Solution: choosing the thickness of a film with (110) faces that gives CdO (zinc blende) its wanted minimum direct gap

Using PBEsol in VASP, runs at several settings of thickness of a film with (110) faces are made until the minimum direct gap of CdO (zinc blende) lies within 0.03 eV of 0.52 eV. Runs can be done only at 3.6, 5.4, 7.2 and 9 Å.

The first run, at 7.2 Å, gives 0.63 eV.

That is too high, and one run alone does not show which way to go, so a second run is made at 9 Å. It gives 0.51 eV. Since this lies within the tolerance of the target value, no further runs are needed.